The volume per atom is to be calculated with PBE in VASP, one crystal at a time, until one of 14 crystals that contain magnesium is found with a value of 17.56 Å³, within 0.50 Å³.

The table gives the known mean atomic mass of all candidates.

| candidate | structure | mean atomic mass (u) |
|---|---|---|
| Mg2BeS3 | Pmmm | 26 |
| PrMgH | P-6m2 | 55 |
| MgCd3Se4 | Im-3m | 85 |
| MgCd3Se2 | P-3m1 | 87 |
| MgWH5 | P6/mmm | 30 |
| Mg2O | I4/mcm | 22 |
| MgO | P-3m1 | 20 |
| Mg2Cl3 | R-3m | 31 |
| MgZn2O3 | P6mm | 34 |
| MgNiTe2 | P-3m1 | 85 |
| Mg3Zn2O | Cmmm | 37 |
| MgS | Cc | 28 |
| Mg5O | P-62m | 23 |
| YMgI2 | P4/mmm | 92 |

In earlier results for crystals that contain magnesium, those with a higher mean atomic mass mostly also had a larger volume per atom. This trend is used to decide which candidate to try next.

The first run is for MgCd3Se2 and gives 24.03 Å³. Because the last result exceeds the target, PrMgH is taken next for its lower mean atomic mass of 55 u. Its result is 17.68 Å³. This crystal is the one that was looked for, so the search ends here.